Runs with PET-OMat-S in UPET are used to pin down the strain along [010] under uniaxial stress at which the mean nearest-neighbour distance of ZnAs (Pbca) equals 2.4958 Å, to within 0.0010 Å. We can run at -1.2, 0, +1.2 and +2.4 % and at no other settings.

A first calculation at 0 % comes out at 2.4798 Å. Current result too low. Physically, stretching a crystal usually moves its atoms apart. That points towards +2.4 %, which returns 2.4961 Å. That is within the tolerance of the target, so the search stops here after two runs.